Screening crystals of space group Cm that contain sulfur for a target mean nearest-neighbour distance

This section searches 10 crystals of space group Cm that contain sulfur for one with a mean nearest-neighbour distance of 2.529 Å, within 0.010 Å, calculating one candidate at a time with PBEsol in VASP.

Known values of mean atomic mass for all candidates:

```
candidate	mean atomic mass (u)
Cd4HgS5	81.1
Pb4TeS3	131.6
CdHg3S4	105.3
CdHg4Te4S	145.7
ZnCd5SeS5	72.2
Zn3Cd5Se4S4	75.1
Cu4Hg2GePbSe2S6	80.3
Mg5HgTeSe4S	66.5
MgZn3Se2S2	55.3
Zn2Hg3Se2S3	98.7
```

Among crystals of space group Cm that contain sulfur, a higher mean atomic mass has mostly gone with a larger mean nearest-neighbour distance in earlier results, and the search uses this as a guide.

The first candidate is Zn3Cd5Se4S4, with a mean nearest-neighbour distance of 2.474 Å. The next candidate, Cd4HgS5, has a higher mean atomic mass (81.1 u), as the last result was too low. It gives 2.527 Å. The target of 2.529 Å is met within the tolerance by this crystal, and no further candidates are needed.